# Pressure as a control parameter for the c-axis phonon-limited resistivity at 300 K of Re (hcp)

This section determines which pressure brings the c-axis phonon-limited resistivity at 300 K of Re (hcp) to 8.7 μΩ cm within 0.1 μΩ cm, using PBEsol in the unnamed code. Calculations are available only at 0, 2.5, 5, 7.5 and 10 GPa.

A first calculation at 2.5 GPa yields 9.7 μΩ cm.

A value above the target after one run leaves the direction open, so the next run is placed at 0 GPa. The result is 10.1 μΩ cm.

The last step went in the wrong direction, so the next run is made on the other side, at 7.5 GPa. It gives 9.0 μΩ cm.

A straight line through the last two runs reaches the target at about 9.5 GPa. The nearest available setting is 10 GPa, which gives 8.7 μΩ cm.

The value falls within the tolerance, which ends the search after four runs.

Every run mentioned above appears in the following table, ordered as the runs were carried out.

```
pressure (GPa)  c-axis phonon-limited resistivity at 300 K (μΩ cm)
2.5                                                            9.7
0                                                             10.1
7.5                                                            9.0
10                                                             8.7
```